The task is to find, among 12 crystals of 5 elements, a crystal with an effective hole mass of 5.34 mₑ to within 0.20 mₑ. Each candidate is calculated in turn with PBE in SIESTA. Before these calculations, the structures had been relaxed with PBEsol. The band gap of each candidate is known from earlier calculations and is listed in the following table.

```
candidate      structure  band gap (eV)
LaTaSiGeO8         I-4m2            3.1
Zn4Cd6TeSe3S6         P1            1.2
ZrHfGeSnO8          Pmmm            1.2
Cs4ZrHfIBr11          Cm            2.4
ScAl4Ga2InO12         P1            3.3
Hf4Si2GeSnO16      P-4m2            3.7
Y2Sc6AlGaN10          P1            0.3
ZnCdGeSnO6            R3            1.5
HfSiGeSnO8            C2            3.4
Al3In3Sb2As3P       P31m            0.6
Ca2Hf4ZnSnO12       Immm            3.2
LiTaNbHO6             R3            2.8
```

The choice of candidates was guided by earlier results for crystals of 5 elements, in which a larger band gap mostly came with a larger effective hole mass.

The first candidate is ZnCdGeSnO6, whose effective hole mass comes out as 2.46 mₑ.

This is too low, so a crystal with a larger band gap comes next: HfSiGeSnO8, whose band gap is 3.4 eV. It gives 5.19 mₑ.

Since this result lies within the tolerance, the crystal is the one sought, and no further candidates were needed.